At which pressure does the lattice parameter a of Al2SiO5 (P-1) reach 5.553 Å, within 0.002 Å? Calculations with r2SCAN in VASP are used to answer this question. Within this study, a crystal can be computed at 0, 1.5, 3 and 4.5 GPa only.

At 0 GPa, the starting point, the calculation returns 5.568 Å.

It is well established that pressure usually shortens the lattice parameters. As the current result was too high, the setting 1.5 GPa was the sensible next choice, and it returned 5.553 Å. That is close enough to the target of 5.553 Å, so the search stops after two runs.